TiGa3 (I4/mmm): biaxial strain in the (100) plane required for a given mean nearest-neighbour distance

Task: find the biaxial strain in the (100) plane at which the mean nearest-neighbour distance of TiGa3 (I4/mmm) reaches 2.660 Å, within 0.001 Å. Calculations use PBEsol in GPAW. Only -0.8, 0, +0.8 and +1.6 % are available as settings for the runs.

At 0 %, the first calculation yields 2.657 Å. The result so far is too low, and stretching a crystal usually moves its atoms apart. On that basis the search continues with +1.6 %, which returns 2.663 Å. Fitting a straight line to the last two results puts the target near +0.80 %. A run at +0.8 %, the nearest available setting, yields 2.660 Å. This is within tolerance of the target, and the search ends.